**Screening crystals that contain titanium for a wanted density**

This search goes through 12 crystals that contain titanium to find one with a density of 7.110 g/cm³, within 0.200 g/cm³. The density is calculated for one candidate at a time, using PBEsol in VASP.

Known mean atomic mass of the candidates:

| candidate | mean atomic mass (u) |
|---|---|
| TiWMoSi3 (Amm2) | 69 |
| Ti4Si3C (Fmmm) | 36 |
| Mg4HfTiO8 (P222_1) | 32 |
| HfTiV2O8 (Immm) | 38 |
| Zr2Hf2TiN5 (R-3m) | 66 |
| Zr3Ti3Al2Ni (Amm2) | 59 |
| TiNbGe (P3m1) | 71 |
| ZrTi2O6 (P-3m1) | 31 |
| NaLaTiTaO6 (F-43m) | 49 |
| TiSiO4 (P-3m1) | 23 |
| TiIrSi4 (Amm2) | 59 |
| Ti4PdPt3Ge4 (P-43m) | 98 |

For crystals that contain titanium, earlier results suggest that the mean atomic mass and the density tend to rise together: a higher mean atomic mass mostly means a higher density. That guides which candidate to try.

1. We start with NaLaTiTaO6, which gives 6.662 g/cm³.
2. That is too low, so we pick a crystal with a higher mean atomic mass next: Zr3Ti3Al2Ni, whose mean atomic mass is 59 u. It gives 5.499 g/cm³.
3. The result for Zr3Ti3Al2Ni moved away from the target, against the rule of thumb, so the mean atomic mass is not all that counts here. We carry on with the search. Since that falls short, we go for a higher mean atomic mass. TiNbGe, with a mean atomic mass of 71 u, gives 6.971 g/cm³.

This one is close enough to 7.110 g/cm³: TiNbGe gives 6.971 g/cm³. That makes three runs altogether.